Task: set the strain along [0001] under uniaxial stress so that the volume per atom of AlN (wurtzite) is 10.312 Å³, within 0.010 Å³. Method: PBEsol+D3. Program: SIESTA. Only the settings -1.6, -0.8, 0, +0.8 and +1.6 % can be computed.

Run 1 is at 0 %. It gives 10.410 Å³. Result so far: too high. From physics, stretching a crystal usually gives it more volume. The search therefore continues with -0.8 %, which gives 10.362 Å³. From the last two runs, a straight line puts the target at about -1.63 %. At -1.6 %, the closest setting, the run gives 10.315 Å³. This lies within the tolerance. The search is complete after three runs.